Which pressure gives YSc2GaN4 (Cm) a density of 5.451 g/cm³, to within 0.020 g/cm³? PET-OMat-S+D3(BJ) runs in UPET 0.3.1 settle this. Only the settings 0, 4, 8, 12 and 16 GPa are available for runs.

Starting at 16 GPa, the result is 5.817 g/cm³. 12 GPa is chosen next, because the value is too high and pressure raises the density. It gives 5.723 g/cm³. By a straight line through the last two points, the target lies at about 0.4 GPa. 0 GPa is nearest and gives 5.382 g/cm³. The last two runs give a linear estimate of about 2.4 GPa. At 4 GPa, the nearest available setting, the result is 5.503 g/cm³. The search ends without a match. Between 0 GPa and 4 GPa the result passes through 5.451 g/cm³, but neither run falls within the tolerance. 4 GPa comes closest with 5.503 g/cm³, and a straight line between the two results suggests about 2.3 GPa.